### Matching a required effective electron mass within a set of crystals that contain zinc

Which of 12 crystals that contain zinc has an effective electron mass of 0.16 mₑ, within 0.01 mₑ? Candidates were calculated one at a time using r2SCAN in the unnamed code.

From earlier calculations, the minimum direct gap was available for every candidate:

```
candidate,structure,minimum direct gap (eV)
ZnSnP2,I-42d,1.25
MgZn2Hg2Te5,I-4m2,0.73
CaZn5O6,P3m1,1.28
La2ZnSiO6,R-3,4.80
Zn2Sn5O7,C2/m,0.70
Zn2HgTe3,P6_3mc,0.69
ZnPbTe2,R3m,1.62
Ca2Zn3Te3Se2,R3m,0.99
ZnCdGe2O6,R3,2.84
ZnCd3HgSe5,Cm,0.68
ZnPbTeSe,R3m,1.61
Zn3Hg2SeS4,I-4m2,0.71
```

The choice was guided by earlier results for crystals that contain zinc, among which a larger minimum direct gap mostly went with a larger effective electron mass. The first candidate was ZnSnP2, with an effective electron mass of 0.10 mₑ. Too low. The next candidate, ZnPbTeSe, had a larger minimum direct gap (1.61 eV) and gave 0.44 mₑ. The last two results, joined by a straight line, indicated a minimum direct gap of roughly 1.31 eV. The next candidate was CaZn5O6 (1.28 eV), giving 0.24 mₑ. The search was closed after three runs with no crystal found. The guiding rule and the results placed the required minimum direct gap between 1.25 eV and 1.28 eV. No remaining candidate had a minimum direct gap in that interval. The nearest value recorded was 0.10 mₑ, for ZnSnP2.